Which strain along [0001] under uniaxial stress brings the volume per atom of Mg2SiSnO6 (R3) to 10.49 Å³ within 0.01 Å³? Runs with PBE in the unnamed code answer this. The available settings are 0, +1.2, +2.4 and +3.6 %. No other settings can be run.

We start at +1.2 %. The result is 10.40 Å³. The current value is too low, and stretching a crystal usually gives it more volume. We therefore try +3.6 % and get 10.58 Å³. From the last two runs, a straight line hits the target at roughly +2.4 %. At +2.4 %, the closest setting, the result is 10.49 Å³. The value is close enough. The search ends after three runs.